Which of 12 crystals that contain nitrogen has an effective hole mass of 1.61 mₑ, within 0.06 mₑ? The effective hole mass is calculated with AM05 in VASP 6.6.1, one candidate at a time. The crystal structures used here had previously been relaxed with PBE.

Each candidate's minimum direct gap is known from earlier work of this kind and is shown in the following table.

```
candidate             minimum direct gap (eV)
La2Si3N4O3 (P-42_1m)                    3.180
Hf2SiN4 (Cc)                            2.367
Si2GeN4 (R3m)                           2.516
Lu2Si3N4O3 (P-42_1m)                    3.256
AlIn2N3 (P3m1)                          0.338
Ti5SiN8 (I-4)                           1.238
Sc5AlN6 (P31m)                          0.669
ScInN2 (R-3m)                           2.306
Sc2Si3N4O3 (P-42_1m)                    2.883
YScInN3 (I4mm)                          0.621
Ge2N2O (Cmc2_1)                         2.672
Y3In2N5 (R-3m)                          1.669
```

Previous results for crystals that contain nitrogen reveal that the minimum direct gap and the effective hole mass tend to rise together, those with a larger minimum direct gap mostly having a larger effective hole mass. This helps to narrow the search. The first candidate is YScInN3, whose effective hole mass comes out as 0.37 mₑ. The result falls short of the target, and the search turns to a larger minimum direct gap. The choice is Si2GeN4, at 2.516 eV, which yields 0.86 mₑ. The last result lies below the target, which points to a crystal with a larger minimum direct gap. Lu2Si3N4O3, at 3.256 eV, produces 1.61 mₑ. This is the crystal the search was meant to find, and it took three runs to reach it.